Calculations with HSEsol in VASP 6.6.1, done one candidate at a time, were used to find which of 8 crystals that contain scandium has a band gap of 4.9 eV, within 0.1 eV. Structures were not relaxed at this level but taken from a PBEsol relaxation. Candidates with their known mean atomic mass:

```
candidate          mean atomic mass (u)
ScAgO2 (R-3m)                     46.21
Sc2GaInS6 (R3)                    46.68
ScZnInO4 (R3m)                    41.31
CsSc2AsC (P4mm)                   61.95
Sc2AlGaO6 (P-6m2)                 28.26
ScTaO4 (P-1)                      48.32
Y2ScInN4 (R3m)                    49.20
LuScInN3 (I4mm)                   62.79
```

For crystals that contain scandium, previous results show a trend: higher mean atomic mass, mostly smaller band gap. The choice of candidates follows it.

The first run, for ScZnInO4, gives 3.4 eV. Since the value is too low, a lower mean atomic mass is needed. Sc2AlGaO6, with 28.26 u, gives 4.9 eV. This crystal meets the target within the tolerance. Total: two runs.